The volume per atom of Zr2TiSnS8 (C2/m) depends on the biaxial strain in the (100) plane. Runs with PET-MAD-S 1.6 in UPET are used to find where it comes to 23.249 Å³, within 0.040 Å³. Runs can only be done at 0, +0.8, +1.6 and +2.4 %. Nothing in between is available.

We start at 0 % and obtain 22.976 Å³. So far the result is too low. It is known that stretching a crystal usually gives it more volume. This points to +1.6 % as the next setting, and it gives 23.362 Å³. A straight line through the last two runs reaches the target at about +1.13 %. The nearest available setting is +0.8 %, which gives 23.171 Å³. Neither +0.8 % nor +1.6 %, adjacent among the available settings, gives a result within the tolerance, although their results enclose 23.249 Å³. The closer of the two is +0.8 % with 23.171 Å³. A linear estimate places the crossing at about +1.13 %.